This section describes a search: at which biaxial strain in the (0001) plane does the volume per atom of AlInAsP (P3m1) come to 23.8 Å³, within 0.1 Å³? The calculations were done with PBEsol, using Quantum ESPRESSO 7.5. The choice is limited to -0.75, 0, +0.75 and +1.5 %. Runs at other settings are not possible.

A first run at 0 % yields 24.1 Å³.

The result so far is too high, and stretching a crystal usually gives it more volume. On that basis the search continues with -0.75 %, which returns 23.8 Å³. The result lies within the tolerance, which completes the search after two runs.